## Share of Ga replaced by Al required for a target volume per atom in Ga8SbP7 (Cm)

The target is a volume per atom of 22.04 Å³ for Ga8SbP7 (Cm), within 0.06 Å³, and the setting to be found is the share of Ga replaced by Al. All runs use GFN1-xTB in tblite 0.8.0. Calculations can be run only at the following settings: 0, 12.5, 62.5, 75 and 100 %.

The first run, at 62.5 %, gives 22.20 Å³.

That is above the target, but one point does not tell which way to go. A run at 0 % gives 23.21 Å³.

A linear estimate from the last two runs puts the target at about 72 %. We run the nearest available setting, 75 %, and get 22.05 Å³.

The value falls within the tolerance of the target, which completes the search in three runs.